This search targets an effective hole mass of 0.697 mₑ, within 0.030 mₑ, among 9 crystals that contain hydrogen. Each candidate is calculated separately with LDA in SIESTA. The candidates and their minimum direct gap, as obtained in earlier calculations, are:

```
candidate            minimum direct gap (eV)
KMgHBr2 (Pmmm)                          4.34
LiHO (P4/nmm)                           4.18
Li2PdH4 (I4/mmm)                        1.96
LiHS (Pmc2_1)                           3.01
Mg3AsH3 (Pm-3m)                         2.10
Mg3SbH3 (Pm-3m)                         1.41
MgAgHBr2 (Pmmm)                         2.31
Na2CaH2Cl2 (P4/mmm)                     2.23
Mg3H3N (Pm-3m)                          3.46
```

Prior data on crystals that contain hydrogen link a larger minimum direct gap with a larger effective hole mass in most cases. This relation directs the search. We start with LiHO, which gives 1.605 mₑ. To lower the result, the search moves to a smaller minimum direct gap with Mg3SbH3 (1.41 eV), which gives 0.567 mₑ. A linear estimate from the last two results places the target near a minimum direct gap of 1.76 eV. The closest remaining candidate, Li2PdH4 at 1.96 eV, yields 1.076 mₑ. Within the candidate set, the search yields no hit. The expected minimum direct gap of the wanted crystal, inferred from the results and the guiding rule, lies between 1.41 eV and 1.96 eV. No untried candidate falls in this range. The closest computed value is 0.567 mₑ, for Mg3SbH3.